**A crystal of required formation energy, sought among crystals with the fluorite structure that contain silicon**

Which of 11 crystals with the fluorite structure that contain silicon has a formation energy of -0.567 eV/atom, within 0.040 eV/atom? The formation energy is calculated for one candidate at a time with PBEsol in VASP.

For each candidate, the mean nearest-neighbour distance has already been calculated. The values are as follows.

```
candidate  mean nearest-neighbour distance (Å)
SiGe2                                   2.6584
NiSi2                                   2.3341
MoSi2                                   2.5123
TiSi2                                   2.5430
HfSi2                                   2.6788
NbSi2                                   2.5891
SiO2                                    1.9690
RuSi2                                   2.4373
WSi2                                    2.5279
TaSi2                                   2.5974
CrSi2                                   2.4234
```

The choice is guided by earlier results for crystals with the fluorite structure that contain silicon, in which a larger mean nearest-neighbour distance is mostly accompanied by a higher formation energy. CrSi2 is taken first. Its formation energy is 0.140 eV/atom. The result exceeds the target. The next candidate is therefore NiSi2, whose mean nearest-neighbour distance is smaller at 2.3341 Å, and it yields -0.450 eV/atom. The value lies above the target, so SiO2, whose mean nearest-neighbour distance of 1.9690 Å is smaller, is calculated next, giving -1.762 eV/atom. Outcome: no match found. The results gathered, taken together with the rule that steered the search, place the mean nearest-neighbour distance of the wanted crystal between 1.9690 Å and 2.3341 Å. No remaining candidate has a mean nearest-neighbour distance in that interval. Closest result: NiSi2, with -0.450 eV/atom.